### Finding a crystal of chosen mean nearest-neighbour distance among crystals of space group R-3c

Target: a mean nearest-neighbour distance of 1.477 Å, within 0.040 Å, among 10 crystals of space group R-3c. Each candidate is calculated in turn using SevenNet-l3i5+D3(BJ) in SevenNet 0.13.0.

The mean atomic mass of each candidate is already known and is listed below.

```
candidate,mean atomic mass (u)
Ca4PdS6,41.7
In2S3,65.2
In2O3,55.5
LiNbO3,29.6
NaNO3,17.0
KBe2BO3F2,17.1
CdCO3,34.5
LiPO3,17.2
Al2O3,20.4
Ga2O3,37.5
```

Earlier results suggest that, within crystals of space group R-3c, the mean nearest-neighbour distance is mostly larger where the mean atomic mass is higher. This informs the next choice. First comes Ga2O3. Its mean nearest-neighbour distance is 1.940 Å. Too high, so the search moves to a lower mean atomic mass and takes LiPO3, with 17.2 u. The result is 1.619 Å. That is too high. The next candidate has a lower mean atomic mass: NaNO3 (17.0 u), which gives 1.492 Å. The result is close enough to the target, and the search among crystals stops here.